The task is to find which of 14 crystals that contain titanium has a phonon-limited resistivity at 300 K of 37.4 μΩ cm, within 2.0 μΩ cm. We shall calculate the phonon-limited resistivity at 300 K with PBEsol in the unnamed plane-wave code, taking one candidate after another. Here is the Drude plasma energy of each candidate, as found in earlier calculations.

| candidate | structure | Drude plasma energy (eV) |
|---|---|---|
| HfTi2C2N | P-3m1 | 5.1 |
| TiCoAg2 | P4mm | 4.0 |
| TiAl3 | I4/mmm | 4.2 |
| TiNbSi4 | Amm2 | 3.9 |
| TiVCN | R3m | 5.1 |
| ZrTiN | Pmn2_1 | 3.7 |
| Ti3AlRu2 | P4/mmm | 2.8 |
| TiIr3 | Cu3Au type | 6.1 |
| TiNbMoC2 | R3m | 4.1 |
| Ti3Zn2W | P4/mmm | 3.6 |
| TiGa2Ag | P-6m2 | 3.9 |
| Ti2AsC | R-3m | 4.4 |
| Ti2TaC3 | Immm | 5.6 |
| ZrHfTiN3 | I4mm | 7.0 |

We can use earlier results for crystals that contain titanium here: those with a higher Drude plasma energy mostly have a lower phonon-limited resistivity at 300 K, so this guides the choice.

1. First, TiAl3: the calculation gives 9.9 μΩ cm.
2. That falls short of the target, so we choose a candidate with a lower Drude plasma energy, namely Ti3AlRu2 at 2.8 eV. The calculation gives 53.8 μΩ cm.
3. The last two results define a straight line that reaches the target at a Drude plasma energy of about 3.3 eV. Ti3Zn2W, with 3.6 eV, is the closest of the remaining crystals, and it gives 36.2 μΩ cm.

This is close enough, so this crystal is our answer after three runs.